Let us ask at what pressure the volume per atom of Mo (bcc) equals 15.19 Å³, allowing a tolerance of 0.05 Å³. The answer comes from calculations with PBE, made in Quantum ESPRESSO 7.5. Only a discrete set of settings can be examined here, namely 0, 5, 10 and 20 GPa.

The search starts at 0 GPa, where the calculation gives 15.77 Å³. The value so far is too high. Since pressure lowers the volume per atom, the next setting lies on the side that corrects this, and it is 5 GPa. It gives 15.48 Å³.

Drawing a straight line through the last two results, we expect the target at about 10.0 GPa. The closest setting we can use is 10 GPa. It gives 15.22 Å³. The target of 15.19 Å³ is thus met within the tolerance, and the search ends.